**Finding the biaxial strain in its plane at which WTe2 (single layer) reaches a target minimum direct gap**

The aim here is to find the biaxial strain in its plane at which the minimum direct gap of WTe2 (single layer) equals 0.949 eV to within 0.010 eV. The calculations use WC as implemented in SIESTA 5.4.2. Calculations are available only at 0, +1, +2 and +3 %.

The first run, at +3 %, gives 0.867 eV. A value that is too low at the extreme setting of the range leaves only one direction open. The search continued with +1 % and obtained 1.047 eV. A straight line through the last two runs reaches the target at about +2.1 %. The nearest available setting is +2 %, which gives 0.952 eV. This meets the target 0.949 eV within the tolerance, and no further run is needed.

The table that follows gives each run from the preceding description in chronological order.

```
strain (%)  minimum direct gap (eV)
3                             0.867
1                             1.047
2                             0.952
```